For Ti2AlC (P6_3/mmc), the strain normal to the plane is to reach -0.689 %, within 0.070 %. The biaxial strain in the (0001) plane needed for this is found with PBE calculations in Quantum ESPRESSO 7.5. Runs are available only at -1.5, -0.75, +0.75 and +1.5 %.

A first run is made at +0.75 %. The result is -0.335 %.

So far the value is too high. It is known that a crystal that is stretched in a plane usually gets thinner across it. The search therefore moves to +1.5 %, which gives -0.651 %. This is within the tolerance. The search ends here.